We want the thickness of a film with (010) faces at which RuSb2 (Pnnm) has a mean nearest-neighbour distance of 2.589 Å, to within 0.002 Å. The runs use r2SCAN in VASP 6.6.1. The available settings are 6.7, 10, 13.3 and 16.7 Å. There are no runs at any other setting.

The first calculation, at 13.3 Å, yields 2.605 Å.

Too high, and one run alone gives no direction. At 10 Å the result is 2.590 Å. At 10 Å the result is 2.590 Å, within the tolerance. Done after two runs.